The question here is what pressure brings the density of GeTe (R3m) to 6.185 g/cm³, within 0.020 g/cm³. Runs with r2SCAN in GPAW are used to find it. The data set contains runs for 0, 0.5, 1 and 2 GPa, and for no other settings.

At 0 GPa, the first calculation gives 6.005 g/cm³.

We know that pressure raises the density. With the value so far too low, the next run is placed at 1 GPa. It gives 6.185 g/cm³. Since this falls within the tolerance, the search is complete.